### Search among films that contain scandium for a specified ionisation energy

Which of 14 films that contain scandium has an ionisation energy of 4.05 eV, to within 0.10 eV? Candidates are calculated one after another with PBEsol in Quantum ESPRESSO. The band gap of each candidate is known from earlier calculations and is listed below.

```
candidate        crystal structure                     film  band gap (eV)
Y2ScBiN4(11-20)                  –   8 Å, Bi at the surface          1.261
YScO3(11-20)                   R3c                   11.1 Å          3.715
Sc2Al2InN5(100)               C2/m                   13.2 Å          0.398
Sc2AlN3(010)                  C2/c                    9.3 Å          0.768
ScIn2N3(110)                     –  11 Å, Sc at the surface          0.649
Y2ScAlN4(010)                 C2/m                    8.1 Å          0.622
Sr2ScVO6(100)                 I4/m                   11.1 Å          1.696
ScBS3(100)                   I-4m2                    3.4 Å          1.149
Sc4InN5(010)                  Immm                    6.8 Å          0.658
Sc2GaN3(001)                I4/mmm                    6.6 Å          0.888
CuScO2(11-20)             P6_3/mmc                    6.4 Å          2.277
ScAl5N6(010)                  C2/m                    8.8 Å          0.714
Y2Sc2InN5(010)                Immm                    4.7 Å          1.024
ScAlCu2O4(010)                C2/m                    7.6 Å          1.932
```

Previous results for films that contain scandium suggest that the ionisation energy is mostly higher when the band gap is larger, and the candidates are chosen accordingly. For the first candidate, CuScO2(11-20), the calculation yields 4.39 eV. With the value too high, Sr2ScVO6(100) is chosen next for its smaller band gap of 1.696 eV. The calculation returns 6.10 eV. The calculation for Sr2ScVO6(100) does not follow the rule of thumb, as the result moves away from the target. Other factors besides the band gap therefore play a part, and further candidates are examined. With the value too high, Sc2Al2InN5(100) is chosen next for its smaller band gap of 0.398 eV. The calculation returns 4.00 eV. This is close enough to the target of 4.05 eV, and the search concludes with this crystal after three runs.